## Share of Pd replaced by Pt and the lattice parameter c of CoPdO2 (R-3m)

Problem: determine the share of Pd replaced by Pt that gives CoPdO2 (R-3m) a lattice parameter c of 17.62 Å ± 0.01 Å. Method: LDA, as run in VASP. Runs can be carried out at 0, 33.3, 66.7 and 100 %, and at no other setting.

A first calculation at 0 % gives 17.49 Å.

Since the first run sat at the end of the available range and fell short of the target, the remaining candidates all lie on one side. 33.3 % is taken next and yields 17.53 Å.

The direction was right, but the value is still short of the target. A run further along, at 66.7 %, gives 17.57 Å.

Since the last step did not go far enough, the search proceeds to 100 %, where the result is 17.61 Å.

This agrees with the target of 17.62 Å to within the tolerance, which ends the search after four runs.